At what biaxial strain in the (111) plane does the density of NbC (rock salt) reach 7.77 g/cm³, within 0.02 g/cm³? We answer this with calculations using r2SCAN in the unnamed plane-wave code. Only the following settings are available for runs: -0.8, 0, +0.8 and +1.6 %.

The run at 0 % comes first and gives 7.74 g/cm³.

The value so far is too low. Since stretching a crystal usually lowers its density, the next setting should be -0.8 %. The run at -0.8 % gives 7.82 g/cm³.

The available settings -0.8 % and 0 % are neighbours, and the target of 7.77 g/cm³ lies between their results, yet neither result is within the tolerance. The closest of the two is 0 %, with 7.74 g/cm³. A straight line between the two results reaches the target at about -0.30 %.